This search looks among 11 crystals of space group R-3m that contain nitrogen for one whose minimum direct gap equals 4.25 eV, within 0.09 eV. Candidates are calculated one after the other with GLLB-SC in GPAW. The calculations start from structures that were relaxed earlier with PBE. For all candidates, the mean atomic mass is available before the search begins. The values are as follows.

<table>
<tr><th>candidate</th><th>mean atomic mass (u)</th></tr>
<tr><td>Ti5SnN8</td><td>33.6</td></tr>
<tr><td>ScAlN2</td><td>25.0</td></tr>
<tr><td>ScGaN2</td><td>35.7</td></tr>
<tr><td>CaCN2</td><td>20.0</td></tr>
<tr><td>Zr5SnN8</td><td>49.1</td></tr>
<tr><td>MgGeN2</td><td>31.2</td></tr>
<tr><td>Ge5SnN8</td><td>42.4</td></tr>
<tr><td>Hf3Si3N8</td><td>52.3</td></tr>
<tr><td>Hf5SnN8</td><td>80.2</td></tr>
<tr><td>Si5GeN8</td><td>23.2</td></tr>
<tr><td>ScInN2</td><td>46.9</td></tr>
</table>

For crystals of space group R-3m that contain nitrogen, earlier results indicate that the minimum direct gap is mostly smaller where the mean atomic mass is higher. The search uses this to decide which candidate to try.

The first crystal to be calculated is ScAlN2, and the result is 4.00 eV. Because the value is too low, the search turns to Si5GeN8, which has a lower mean atomic mass (23.2 u). The calculation gives 4.30 eV. This value matches 4.25 eV within the tolerance, so this crystal is the one that was looked for.